Finding the strain along [0001] under uniaxial stress that gives MgZnGe2O6 (R3) a wanted density

Here we search for the strain along [0001] under uniaxial stress that gives MgZnGe2O6 (R3) a density of 5.564 g/cm³, within 0.005 g/cm³, using rigid-ion Morse in LAMMPS. Only the settings -0.8, 0, +0.8 and +1.6 % are available for runs.

The first run, at +1.6 %, gives 5.531 g/cm³. The current value is too low. Since stretching a crystal usually lowers its density, we choose 0 %, and the result is 5.593 g/cm³. A straight line through the last two runs reaches the target at about +0.75 %. The nearest available setting is +0.8 %, which gives 5.562 g/cm³. That is close enough to 5.564 g/cm³, so we stop.